Here we search for the biaxial strain in the (001) plane that brings the strain normal to the plane of WMoO6 (Fm-3m) to -0.19 % within 0.05 %, using PBE in VASP. Our choice is restricted to -2.4, -1.2, +1.2 and +2.4 %, because these are the only settings at which a run can be done.

We start at +2.4 % and obtain -0.30 %. The value so far is too low. Since a crystal that is stretched in a plane usually gets thinner across it, the next run uses -1.2 %, which gives 0.47 %. The target is bracketed by -1.2 % and +2.4 %. A run at +1.2 %, between the two, gives -0.16 %. This is close enough to -0.19 %, so the search is complete after three runs.